There are 14 films with (10-10) faces that contain aluminium to choose from. The aim is a surface energy of 1.9 J/m², within 0.1 J/m². Candidates are calculated one after the other with PET-MAD-S 1.6 in UPET.

The following table lists the mean nearest-neighbour distance of the candidates. Each value is taken from earlier calculations.

\begin{tabular}{lrrr}
\hline
candidate & crystal structure & film & mean nearest-neighbour distance (Å) \\
\hline
ZrAlN2(10-10) & P-3m1 & 10.4 Å & 2.0523 \\
HfAl2(10-10) & P6\_3/mmc & 9.0 Å & 2.7232 \\
Al5InN6(10-10) & P31m & 4.8 Å & 1.8349 \\
TiNbAl2Ru4(10-10) & R-3m & 3.7 Å & 2.4486 \\
Al6CuPt2(10-10) & P-3m1 & 3.6 Å & 2.3987 \\
Al5GaN6(10-10) & P31m & 9.4 Å & 1.8405 \\
Al(10-10) & hcp & 12.3 Å & 2.8069 \\
Sc2Al(10-10) & P6\_3/mmc & 12.7 Å & 2.8772 \\
Al2In(10-10) & CdI2 type & 10.6 Å & 2.8009 \\
Al3Pt2(10-10) & P-3m1 & 3.6 Å & 2.4504 \\
NbAl2Ru3(10-10) & P-3m1 & 7.5 Å & 2.5583 \\
ScAlN2(10-10) & R-3m & 4.4 Å & 1.9319 \\
AlGa3In2As6(10-10) & P31m & 6.1 Å & 2.4672 \\
AlCu(10-10) & R-3m & 5.6 Å & 2.4836 \\
\hline
\end{tabular}

We use a rule from earlier results for films with (10-10) faces that contain aluminium. In these crystals, the surface energy mostly falls as the mean nearest-neighbour distance rises. So a larger mean nearest-neighbour distance points to a lower surface energy.

First, AlGa3In2As6(10-10) is calculated. Its surface energy is 0.6 J/m². The value is too low. We therefore choose a crystal with a smaller mean nearest-neighbour distance. That crystal is ScAlN2(10-10), with 1.9319 Å. It gives 3.0 J/m². A linear estimate suggests a mean nearest-neighbour distance of about 2.1772 Å. No remaining candidate is closer to this than ZrAlN2(10-10), at 2.0523 Å. The calculation gives 1.9 J/m². This is within the tolerance of the target. This crystal is the one we were looking for.